We looked for a substitution energy of 3.60 eV, within 0.10 eV, among 9 chlorine-doped crystals that contain oxygen. One candidate at a time was calculated with r2SCAN+D3(BJ) in the unnamed plane-wave code.

For each candidate, the change in volume per atom has been calculated previously. The values are collected below.

```
candidate,crystal structure,defect,change in volume (%)
Al2O3,R-3c,"Cl-doped, cell of 40 atoms",5.70
Ba2ScTaO6,P4/mmm,"Cl-doped, cell of 40 atoms",2.69
K3Ta2NbO9,P4/mmm,"Cl-doped, cell of 60 atoms",1.98
CdSn2O3,C2/m,"Cl-doped, cell of 36 atoms",3.62
CaCu2O3,Pmmn,"Cl-doped, cell of 48 atoms",2.34
CsOs2O6,Fd-3m,"Cl-doped, cell of 36 atoms",2.39
K2TaSbO6,Fm-3m,"Cl-doped, cell of 40 atoms",5.30
Ba2ZrTiO6,Fm-3m,"Cl-doped, cell of 40 atoms",3.24
BaSrTa2O6,P4/mmm,"Cl-doped, cell of 40 atoms",2.72
```

Among chlorine-doped crystals that contain oxygen, a larger change in volume per atom mostly goes with a higher substitution energy, according to earlier results. We use this to guide the search. The first candidate was Cl-doped BaSrTa2O6, with a substitution energy of 5.24 eV. The last result exceeded the target. We therefore moved to a smaller change in volume per atom and calculated Cl-doped K3Ta2NbO9 (1.98 %), obtaining 3.26 eV. From the last two results, a linear estimate puts the target at a change in volume per atom of roughly 2.11 %. Among those left, Cl-doped CaCu2O3 is nearest with 2.34 %. It yielded 2.02 eV. Cl-doped CaCu2O3 did not follow the rule of thumb, since its result lay further from the target. The change in volume per atom is thus only a partial guide. Since the value was below the target, we chose a crystal with a larger change in volume per atom. The choice was Cl-doped Ba2ScTaO6, at 2.69 %, which gave 3.64 eV. It is therefore the crystal that was looked for. The search required four runs.